GaInSeS (P-6m2): the biaxial strain in the (0001) plane required for a prescribed band gap

We sought the biaxial strain in the (0001) plane at which the band gap of GaInSeS (P-6m2) reaches 1.477 eV, within 0.040 eV, using HSE06@PBE calculations in GPAW. The geometries were taken from earlier relaxations performed with PBE+D3(BJ). Runs can be carried out only at -2, -1, 0, +1 and +2 %, with no intermediate settings.

The first run, at 0 %, gives 1.290 eV.

The result lies below the target. Because the direction of change is not yet known, a second run at -1 % was performed, which gives 1.504 eV.

Since this is within the tolerance, the search is complete after two runs.

Interpolation between the runs places the setting for exactly 1.477 eV at roughly -0.87 %.